Ga4As3P (Pm): adjusting pressure to reach a set minimum direct gap

Goal: a minimum direct gap of 1.586 eV (within 0.004 eV) for Ga4As3P (Pm), reached by changing the pressure. Calculations were done with HSE06@PBE in GPAW 26.7.0. We did not relax the structures again. They had been relaxed earlier with PBEsol. Calculations could be set up at 0, 0.5, 1, 1.5 and 2 GPa and at no other settings.

At 0 GPa, the first calculation gave 1.500 eV. After the first run at the end of the range gave too low a value, the only settings left were on one side of it. We ran 1 GPa next. The result was 1.546 eV.

From a linear estimate through the last two runs, the target lay at about 1.87 GPa. We ran the nearest available setting, 2 GPa, and got 1.587 eV. This was close enough to 1.586 eV, which ended the search after three runs.